Cobalt-doped crystals: looking for a suitable substitution energy

Among 8 cobalt-doped crystals, the aim was to find one whose substitution energy is 0.6 eV, give or take 0.1 eV. Each candidate was calculated in turn with PBE, using GPAW. The candidates' distances to the site's neighbours, from calculations done earlier, are set out in this table:

| candidate | crystal structure | defect | mean distance to neighbours (Å) |
|---|---|---|---|
| Si2Ge | Cm | Co-doped, cell of 24 atoms | 2.25 |
| LiH | rock salt | Co-doped, cell of 54 atoms | 1.79 |
| BaHfFe2O6 | R3 | Co-doped, cell of 30 atoms | 2.10 |
| Si2GeC | Pmm2 | Co-doped, cell of 32 atoms | 2.33 |
| Cu | fcc | Co-doped, cell of 27 atoms | 2.55 |
| AlInCu2S4 | I-4 | Co-doped, cell of 32 atoms | 2.27 |
| SiGe | Amm2 | Co-doped, −1.2% biaxial strain in the (100) plane, cell of 32 atoms | 2.30 |
| TiPtGe | half-Heusler | Co-doped, cell of 24 atoms | 2.47 |

I chose candidates with one trend in mind: in earlier results for cobalt-doped crystals, those with a larger distance to the site's neighbours tend to have a lower substitution energy.

I started with Co-doped TiPtGe, which came out at 1.0 eV.

Too high, so I moved to a crystal with a larger distance to the site's neighbours, namely Co-doped Cu (2.55 Å), which gave 0.6 eV.

So this is the crystal in question, and the search ended after two runs.